This section determines, by calculation with r2SCAN in VASP, the biaxial strain in the (0001) plane that gives K3Sb2Cl9 (P321) a minimum direct gap of 2.88 eV to within 0.01 eV. At settings other than -3, -1.5, 0, +1.5 and +3 %, no runs could be done.

Starting at +3 %, one obtains 3.02 eV. At the outermost setting the first result exceeds the target. The remaining candidates all lie on one side of it, so +1.5 % follows, with the result 2.96 eV. A straight line fitted through the two latest points meets the target near -0.5 %. The closest setting available, 0 %, yields 2.92 eV. A linear estimate from the last two results places the target near -1.5 %. The run is made at -1.5 %, the closest available setting, and yields 2.88 eV. This lies within the tolerance, and the search ends after four runs.

Each of the runs discussed above appears in the table below, in order of execution.

| strain (%) | minimum direct gap (eV) |
|---|---|
| 3 | 3.02 |
| 1.5 | 2.96 |
| 0 | 2.92 |
| -1.5 | 2.88 |